For NiSi (P2_13), we look for the thickness of a film with (001) faces that gives a surface energy of 0.84 J/m² within 0.01 J/m², using PBE calculations in VASP. Runs are possible only at 4.5, 6.8, 9 and 11.3 Å, and the search therefore stays within this set.

The first run, at 4.5 Å, gives 0.94 J/m². With the first setting at the edge of the range and its value too high, the search has only one direction to go. It proceeds to 9 Å, which gives 0.84 J/m². With this result inside the tolerance around the target of 0.84 J/m², the search concludes after two runs.